Calculations with LDA (SIESTA) were run on one candidate after the other to find which of 17 crystals that contain selenium has a mean nearest-neighbour distance of 2.46 Å, with a tolerance of 0.02 Å. Already available for all candidates is the mean atomic mass, as listed here.

<table>
<tr><th>candidate</th><th>mean atomic mass (u)</th></tr>
<tr><td>Zn3CdTe2Se2 (P3m1)</td><td>90.2</td></tr>
<tr><td>Mo2TeSe3 (P3m1)</td><td>92.7</td></tr>
<tr><td>MgZn2TeSe2 (Cmc2_1)</td><td>73.4</td></tr>
<tr><td>W2Te3Se (Imm2)</td><td>138.2</td></tr>
<tr><td>InSe (Pnnm)</td><td>96.9</td></tr>
<tr><td>Mg3Zn3TeSe3S2 (P31m)</td><td>58.1</td></tr>
<tr><td>WMoSe4 (P2_1/m)</td><td>99.3</td></tr>
<tr><td>Zn3SeS2 (Imm2)</td><td>56.5</td></tr>
<tr><td>GaTlTeSe (Pm)</td><td>120.2</td></tr>
<tr><td>TaWMo2Se8 (Pmm2)</td><td>99.0</td></tr>
<tr><td>CuSe (Pmmn)</td><td>71.3</td></tr>
<tr><td>Bi4Te3Se3 (P2/m)</td><td>145.6</td></tr>
<tr><td>Bi8PSe3 (P3m1)</td><td>161.6</td></tr>
<tr><td>In2SeS (R3m)</td><td>85.2</td></tr>
<tr><td>TaSe2 (P6_3/mmc)</td><td>113.0</td></tr>
<tr><td>Al4TeSe2S (P3m1)</td><td>53.2</td></tr>
<tr><td>NaGaTeSe (R3m)</td><td>74.8</td></tr>
</table>

Among crystals that contain selenium, a higher mean atomic mass has mostly gone with a larger mean nearest-neighbour distance in earlier results, and the choice of candidates follows this trend.

The search opens with Zn3SeS2, whose mean nearest-neighbour distance comes out at 2.33 Å. Since the value falls short, a candidate with a higher mean atomic mass comes next. That is NaGaTeSe (74.8 u), which gives 2.73 Å. A linear estimate from the last two results places the target near a mean atomic mass of 62.4 u, so Mg3Zn3TeSe3S2, at 58.1 u the closest among those left, is calculated next. It yields 2.42 Å. Below target. Next is CuSe, chosen for its higher mean atomic mass (71.3 u), with the result 2.41 Å. Against the expectation from the mean atomic mass, CuSe moves the result away from the target, showing that other factors matter as well. Since the value is below the target, the next choice is MgZn2TeSe2, whose mean atomic mass is higher at 73.4 u. The result is 2.47 Å. This matches 2.46 Å within the tolerance, and the search ends with this crystal.